This search determines the share of Cu replaced by Ag that brings the Young's modulus of CuI (zinc blende) to 17.7 GPa (tolerance 0.6 GPa). Each run is a WC calculation in SIESTA 5.4.2. Runs are available only at 0, 25, 50, 75 and 100 %.

Run 1 at 100 %: 13.0 GPa. A run at one limit of the range gave a value that is too low. The search can only move inward from there. Next comes 50 %, with a result of 19.6 GPa. A straight line through the last two runs reaches the target at about 64 %. The nearest available setting, 75 %, gives 18.0 GPa. The value falls inside the tolerance, and the search ends here.

The table below lists all runs described above in the order in which they were made.

```
share replaced (%)  Young's modulus (GPa)
100                                  13.0
50                                   19.6
75                                   18.0
```